Suppose we want a crystal with a defect formation energy of 5.8 eV, give or take 0.3 eV, among 8 lead vacancies in crystals that contain oxygen. We calculate the defect formation energy of the candidates one by one with r2SCAN, using VASP 6.6.1. Earlier calculations already give the outward shift of the neighbours of each candidate, as listed in the following table.

| candidate | crystal structure | defect | mean outward shift of neighbours (Å) |
|---|---|---|---|
| BaPbO3 | Imma | Pb vacancy, cell of 29 atoms | 0.114 |
| WMoPb2O8 | I-4 | Pb vacancy (site 2 of 2), cell of 23 atoms | 0.256 |
| PbHBrO | Pnma | Pb vacancy, cell of 31 atoms | 0.247 |
| TiTaPb2O6 | P4/mmm | Pb vacancy, cell of 29 atoms | 0.039 |
| HfTi4Pb5O15 | Cm | Pb vacancy (site 4 of 5), cell of 24 atoms | 0.067 |
| ZrTi2Pb3O9 | Pm | Pb vacancy (6-fold site), cell of 29 atoms | 0.260 |
| NbPbO3 | cubic perovskite | Pb vacancy, cell of 39 atoms | 0.057 |
| Ag5Pb2O6 | P-31m | Pb vacancy, cell of 25 atoms | 0.341 |

Our choice was guided by earlier results for lead vacancies in crystals that contain oxygen, which show that those with a larger outward shift of the neighbours mostly also have a higher defect formation energy.

First we calculate the Pb vacancy in ZrTi2Pb3O9, which gives 4.2 eV. We need to bring the value up, so the next crystal should have a larger outward shift of the neighbours. We pick the Pb vacancy in Ag5Pb2O6 (0.341 Å) and get 5.9 eV. This crystal fulfils the target of 5.8 eV. It is the one we were looking for, found after two runs.